Search among crystals that contain oxygen for a crystal with the wanted effective electron mass

This search looks for a crystal with an effective electron mass of 0.644 mₑ, within 0.040 mₑ, among 9 crystals that contain oxygen. Each candidate in turn gets a BLYP calculation in SIESTA.

Earlier calculations provide the following values of the minimum direct gap for the candidates.

```
candidate,structure,minimum direct gap (eV)
Si2SnO6,C222,2.800
YTaO4,P2/c,4.264
Sc3BiO6,R3,3.055
SiGeO4,Cc,3.972
SiGeN2O,Cc,3.402
TaAgO3,cubic perovskite,2.186
ZrSnPb2O6,P4mm,2.111
Nb2O5,Pmmn,2.608
ScGa2BiO6,R3,2.736
```

The choice follows a trend in earlier results for crystals that contain oxygen: where the minimum direct gap is larger, the effective electron mass is mostly larger as well. The first candidate is YTaO4, with an effective electron mass of 1.899 mₑ. The result lies above the target. We move to a smaller minimum direct gap and take TaAgO3 (2.186 eV), which yields 0.352 mₑ. A straight line through the last two results puts the target at a minimum direct gap of about 2.578 eV. Of the remaining candidates, Nb2O5 comes nearest (2.608 eV) and gives 0.660 mₑ. This meets the target of 0.644 mₑ, and the search stops after three runs.